Using PBE in Elk 10.4.9, we calculated the Fermi velocity for one candidate at a time in order to find which of 12 crystals with the zinc-blende structure reaches 6.952 ×10⁵ m/s within 0.300 ×10⁵ m/s. The crystal structures used in these calculations had previously been relaxed with PBEsol. The following table gives the known mean atomic mass of each candidate.

| candidate | mean atomic mass (u) |
|---|---|
| NiO | 37.35 |
| CoN | 36.47 |
| PtGe | 133.86 |
| NbC | 52.46 |
| MoN | 54.98 |
| PdSi | 67.25 |
| InGe | 93.72 |
| MoC | 53.98 |
| CuO | 39.77 |
| GePb | 139.91 |
| HfN | 96.25 |
| GaSi | 48.90 |

The selection relied on a trend seen in earlier results for crystals with the zinc-blende structure, in which a higher mean atomic mass usually accompanies a higher Fermi velocity.

For the first candidate, GePb, the calculation gave 8.111 ×10⁵ m/s. The result lies above the target. The next candidate, HfN, has a lower mean atomic mass (96.25 u) and gave 7.490 ×10⁵ m/s. A straight line through the last two results places the target at a mean atomic mass of about 58.43 u. Of the remaining candidates, MoN (54.98 u) comes closest, and it gave 3.858 ×10⁵ m/s. A linear estimate based on the two latest results puts the target near a mean atomic mass of 90.14 u. The nearest remaining candidate is InGe, with 93.72 u, which yielded 6.930 ×10⁵ m/s. This crystal thus satisfies the target of 6.952 ×10⁵ m/s and concludes the search.